In this example we ask at which biaxial strain in the (001) plane the maximum zone-centre phonon frequency without LO shift of InAlSb2 (P-4m2) reaches 288.34 cm⁻¹, within 0.70 cm⁻¹. We answer the question with calculations using MACE-MPA-0 in MACE. The available settings are limited to -2.25, -1.5, -0.75 and 0 %, and the answer must be sought among these.

Our starting point is 0 %, which gives 280.15 cm⁻¹. With the first run at an end of the range and its result too low, the remaining candidates lie on one side. -0.75 % is run next and gives 283.53 cm⁻¹. The last two runs define a straight line, which crosses the target at approximately -1.82 %. At the nearest available setting, -1.5 %, we obtain 286.91 cm⁻¹. The last step went in the right direction but not far enough, so we go further, to -2.25 %. This gives 290.30 cm⁻¹. At this stage we have tried the neighbouring settings -2.25 % and -1.5 %. The target of 288.34 cm⁻¹ lies between their results, but neither falls within the tolerance, so the search stops here. The nearest result belongs to -1.5 % and equals 286.91 cm⁻¹. A linear estimate places the target at roughly -1.82 %.